At which biaxial strain in the (001) plane does the density of BaSrTi2O6 (Fm-3m) come to 5.613 g/cm³, within 0.009 g/cm³? Calculations with PBEsol in Quantum ESPRESSO are used to answer this. No runs can be made at settings other than -0.75, 0, +0.75 and +1.5 %.

At +1.5 %, the first calculation gives 5.551 g/cm³.

So far the result is too low. It is known that stretching a crystal usually lowers its density. This points to +0.75 % as the next setting, and it gives 5.608 g/cm³. This is within the tolerance, and the search ends here.